The aim of this search is to find the biaxial strain in the (001) plane at which the volume per atom of ScN (rock salt) reaches 12.06 Å³, within 0.03 Å³. Each setting is checked by a calculation with PBE in GPAW. No runs can be made between the listed settings, which are 0, +1.2, +2.4 and +3.6 %.

At +2.4 %, the starting point, the result is 11.85 Å³.
The latest result is too low. The next setting is taken from the side indicated by the fact that stretching a crystal usually gives it more volume, so the search proceeds to +3.6 %, where the value is 12.06 Å³.
This result lies within the tolerance around the target of 12.06 Å³, so the search stops here after two runs.